## Searching among zinc-doped crystals that contain gold for a given change in volume per atom

Among 8 zinc-doped crystals that contain gold, we seek one with a change in volume per atom of 0.72 % (within 0.02 %). Candidates are calculated singly, with PET-MAD-S 1.6 in UPET, until one meets this. The table below lists the distance to the site's neighbours of each candidate, taken from earlier calculations.

| candidate | crystal structure | defect | mean distance to neighbours (Å) |
|---|---|---|---|
| TiAu | P4/nmm | Zn-doped, cell of 32 atoms | 2.9685 |
| CuAu3 | P4/mmm | Zn-doped, +1.5% biaxial strain in the (001) plane, cell of 32 atoms | 2.8069 |
| AuSn | NiAs type | Zn-doped, cell of 32 atoms | 2.8362 |
| AgAuPd2Sn2 | P-3m1 | Zn-doped, cell of 36 atoms | 2.9665 |
| Ti3Au | Pm-3n | Zn-doped, cell of 32 atoms | 2.8342 |
| CuAuSn2 | R3 | Zn-doped, cell of 24 atoms | 2.7542 |
| Al5AuW2 | P4/mmm | Zn-doped, cell of 32 atoms | 2.7237 |
| CsAu | CsCl type | Zn-doped, cell of 32 atoms | 3.8256 |

Since earlier results for zinc-doped crystals that contain gold show the change in volume per atom mostly to be larger when the distance to the site's neighbours is larger, the candidates are chosen with this in mind. The search begins with Zn-doped Al5AuW2, for which the calculation gives −1.01 %. Since the value falls short of the target, the next candidate should have a larger distance to the site's neighbours. This is Zn-doped TiAu, at 2.9685 Å, which yields −0.47 %. That is too low, so the next candidate is a crystal with a larger distance to the site's neighbours: Zn-doped CsAu, whose distance to the site's neighbours is 3.8256 Å. It gives 0.73 %. That matches the target, 0.72 %, and the search ends here.